### Finding the share of Ge replaced by Li at which Ge2TeSe (sheet) reaches a target maximum gap near the Fermi level

Calculations with PBEsol in GPAW are used to find the share of Ge replaced by Li at which the maximum gap near the Fermi level of Ge2TeSe (sheet) equals 0.527 eV to within 0.010 eV. Only the settings 0, 5.56, 12.5 and 25 % were available for the runs.

Starting at 25 %, the calculation gives 0.232 eV. Because the opening run already used the outermost setting and came out too low, the search could move in one direction only. The next run used 12.5 %, with the result 0.506 eV. Although the last step moved toward the target, it fell short, and 5.56 % is tried next, giving 0.531 eV. This is within the tolerance, so the search ends here.